# Which biaxial strain in its plane gives Ge2SeS (single layer) the wanted band gap

The question is at which biaxial strain in its plane the band gap of Ge2SeS (single layer) reaches 0.83 eV, within 0.02 eV. I answered it with PBEsol calculations in VASP 6.6.1. We can run the calculations at -1.2, 0, +1.2 and +2.4 % and at no other setting.

A first calculation at +2.4 % returns 1.25 eV. The opening run was at the limit of the settings and gave too high a value. All other settings are therefore on the same side, and 0 % came next. It returned 1.02 eV. The straight line through the two most recent points crosses the target at about −2.0 %. Running at −1.2 %, the nearest option, gives 0.82 eV. With this result inside the tolerance, the search is complete after three runs.